Calculations with r2SCAN+D3(BJ), performed in the unnamed code, are used to find the biaxial strain in the (110) plane that brings the mean nearest-neighbour distance of SnO2 (P4_2/mnm) to 2.0662 Å within 0.0020 Å. Runs can be carried out at -1.2, 0, +1.2 and +2.4 % and at no other settings.

The first calculation, at +2.4 %, gives 2.0715 Å. It is known that stretching a crystal usually moves its atoms apart. With the value so far too high, +1.2 % was therefore calculated next, giving 2.0629 Å. The results for +1.2 % and +2.4 %, two adjacent settings, lie on either side of 2.0662 Å, and both lie outside the tolerance. +1.2 % gives the closest value, 2.0629 Å. A linear estimate between the two results places the target at about +1.7 %.